Among 10 crystals that contain germanium, I search for a volume per atom of 14.966 Å³ within 0.500 Å³, using PBEsol in Quantum ESPRESSO for one candidate after another.

The table gives the known mean atomic mass of each candidate.

\begin{tabular}{lrr}
\hline
candidate & structure & mean atomic mass (u) \\
\hline
Ni4SiGeO8 & F-43m & 33.1 \\
ZnGeO3 & R-3 & 37.2 \\
Si3Ge2C5 & R3m & 29.0 \\
HfSiGe2O8 & I-4 & 40.0 \\
Ge3SnS4 & Cmmm & 58.1 \\
ZrTi9Ge6 & Amm2 & 59.9 \\
Mg2HfGeSe6 & R3 & 77.4 \\
SiGe2Sn & P-4m2 & 73.0 \\
PtGe2 & Pnnm & 113.4 \\
Ca3HfGeO7 & I4mm & 40.3 \\
\hline
\end{tabular}

My choice was guided by earlier results for crystals that contain germanium. In these, a higher mean atomic mass mostly comes with a larger volume per atom.

1. The first candidate is Mg2HfGeSe6, with a volume per atom of 23.087 Å³.
2. Too high, so next comes Ni4SiGeO8 with a lower mean atomic mass of 33.1 u, giving 9.537 Å³.
3. The last two results, joined by a straight line, suggest a mean atomic mass of about 50.8 u. I take Ge3SnS4 (58.1 u) as the nearest candidate left and get 20.102 Å³.
4. From a straight line through the last two points, the target should lie at a mean atomic mass of about 45.9 u. Among the remaining crystals, Ca3HfGeO7 at 40.3 u is closest. It gives 12.614 Å³.

The search ends here with no match. Judging by what I have computed and by the rule I followed, the mean atomic mass should lie between 40.3 u and 58.1 u. Among the candidates I have not yet tried, none lies there. Of all the crystals I did compute, Ca3HfGeO7 came closest, with 12.614 Å³.